Our target is a volume per atom of 25.05 Å³ for InP (wurtzite), with a tolerance of 0.10 Å³. The setting we vary is the pressure, and each run uses PBEsol in the unnamed plane-wave code. The workflow can run calculations only at -2, -1, 0, 0.9, 2.1, 4.5, 9, 15, 22.5 and 30 GPa.

The search begins with a run at -1 GPa, which gives 25.78 Å³.

The current value is too high. Since pressure lowers the volume per atom, the next setting has to lie on the side that corrects this, which is 4.5 GPa. It gives 23.92 Å³.

Drawing a straight line through the last two results, we expect the target near 1.16 GPa. We run the closest available setting, 0.9 GPa, and get 25.05 Å³.

This meets the target within the tolerance, and the search is complete after three runs.